**Target formation energy: a search over crystals that contain barium**

The aim is to find, among 13 crystals that contain barium, one with a formation energy of -1.5160 eV/atom (tolerance 0.1000 eV/atom). Each candidate is calculated in turn with PBEsol in GPAW 26.7.0.

The volume per atom of each candidate is known from earlier calculations and listed below.

\begin{tabular}{lr}
\hline
candidate & volume per atom (Å³) \\
\hline
BaTiS3 (P4mm) & 21.7 \\
Ba2Mg (I4/mcm) & 47.5 \\
CsBaI2Cl (Pmmm) & 48.8 \\
BaSnTeO2 (P4/mmm) & 21.8 \\
BaSrHfSnO6 (I-4) & 13.8 \\
BaGaAg2 (R-3m) & 25.7 \\
Ba3SrTa2O9 (P-3m1) & 15.4 \\
BaTiS3 (Amm2) & 21.8 \\
BaFeTeS (Pmm2) & 25.8 \\
BaAg2S2 (P-3m1) & 23.0 \\
BaSrTi2O6 (Pmm2) & 12.3 \\
Ba3Hf2SnO9 (P-3m1) & 14.3 \\
BaTaS3 (P6\_3/mmc) & 22.6 \\
\hline
\end{tabular}

Earlier results show that, for crystals that contain barium, the formation energy is mostly higher when the volume per atom is larger. This guides which candidate comes next.

First up is Ba3SrTa2O9: -3.0353 eV/atom. Too low. Next is BaFeTeS, with the larger volume per atom of 25.8 Å³, giving -0.8740 eV/atom. By a straight line through the last two results, the target lies at a volume per atom of about 22.7 Å³. The closest remaining crystal, BaTaS3 (22.6 Å³), gives -1.5673 eV/atom. That is within tolerance. This crystal is the one looked for, and the search ends.